Target: a band gap of 0.346 eV ± 0.006 eV for GaBP2 (R3m). Runs with PBE in FLEUR MaX-R8.1 vary the strain along [0001] under uniaxial stress until the target is met. Structure relaxation precedes these calculations and uses PBEsol. Runs are possible only at -1, -0.5, 0, +0.5 and +1 %.

At -1 %, the first result is 0.470 eV. The first run uses the setting at one end of the range and gives a value that is too high. Only settings on one side remain, so -0.5 % comes next. It gives 0.439 eV. The linear estimate from the last two runs is about +1.00 %. We run at +1 %, the closest available setting, and get 0.346 eV. This meets the target of 0.346 eV within the tolerance, and the search stops.